Finding the strain along [111] under uniaxial stress that gives AlP (zinc blende) its target volume per atom

At which strain along [111] under uniaxial stress does the volume per atom of AlP (zinc blende) hit 20.541 Å³, within 0.020 Å³? We find out by running PBEsol calculations in Quantum ESPRESSO 7.5. We can run the calculations at -1, 0, +1 and +2 % and at no other settings.

We start at +2 % and get 20.663 Å³. So far the result is too high. We know that stretching a crystal usually gives it more volume, so that points to +1 % as the next setting. It gives 20.546 Å³. Good enough: it is inside the tolerance band around 20.541 Å³, so no further runs are needed.